We want to find the pressure at which the volume per atom of SrRuO3 (I4/mcm) reaches 12.433 Å³, within 0.020 Å³. To answer this, we run SevenNet-l3i5 calculations in SevenNet 0.13.0. Calculations can be run only at the settings 0, 1.5, 3 and 4.5 GPa.

We begin at 0 GPa, which gives 12.566 Å³.

The result is too high. Physics helps with the next choice here: pressure lowers the volume per atom. Following this, we move to 3 GPa, which gives 12.323 Å³.

Fitting a straight line to the last two points, we expect the target at roughly 1.6 GPa. The closest available choice, 1.5 GPa, yields 12.444 Å³.

This value is close enough to the target, so the search is finished.